This search looks for the thickness of a hydrogen-capped film with (110) faces that gives SiGe (zinc blende) a band gap of 2.301 eV, within 0.070 eV. Each run is a calculation with PBE in SIESTA. The crystal structures were relaxed beforehand with PBEsol. Runs were possible at a fixed set of values, namely 3.9, 7.8, 11.7 and 15.7 Å.

We start at 7.8 Å. The result is 1.315 eV. The value is too low. One run cannot tell us the direction, so we try 3.9 Å next. The result is 2.270 eV. That counts as a match for 2.301 eV. The search stops after two runs.